# Selection of crystals of space group Pm-3m by Young's modulus

Among 14 crystals of space group Pm-3m, one with a Young's modulus of 134 GPa, within 10 GPa, was sought. Each candidate was calculated in turn with MACE-MPA-0 in MACE.

Values of the volume per atom were available from earlier calculations for all candidates. They are collected in the table below.

```
candidate  volume per atom (Å³)
Y3MgO                     22.75
CdPb3S4                   25.79
Fe3ReN                    10.60
TiNb3N4                   10.66
Yb3SnO                    21.99
Sc3TlB                    20.33
TiTa3C4                   10.92
Mg3ZnO4                    9.79
Sr4SeS3                   28.74
La3InC                    27.72
Sc3AlN4                   10.88
TaNb3N4                   11.04
Co3HgC                    11.36
Hf3TiN4                   11.24
```

The choice of the next candidate was guided by earlier results for crystals of space group Pm-3m: in these, a larger volume per atom was mostly found together with a lower Young's modulus. The first candidate was Sc3AlN4, with a Young's modulus of 383 GPa. To bring the value down, a larger volume per atom was needed. Y3MgO, with a volume per atom of 22.75 Å³, came next and gave 105 GPa. A straight line through the last two results put the target at a volume per atom of about 21.51 Å³. Of the crystals left, Yb3SnO came nearest (21.99 Å³), and it gave 130 GPa. This was the crystal that had been looked for, and the search ended after three runs.